The aim is to find the biaxial strain in the (010) plane at which the volume per atom of NbAlO4 (Cmmm) reaches 10.815 Å³, to within 0.020 Å³. This is answered with MACE-MPA-0 calculations in MACE. It should be borne in mind that the workflow permits runs at 0, +0.8, +1.6 and +2.4 % alone.

The first run, at 0 %, gives 10.696 Å³.
It is known that stretching a crystal usually gives it more volume. With the present value too low, the search therefore moves to +0.8 %, which returns 10.803 Å³.
This is within tolerance of the target, so the search ends here.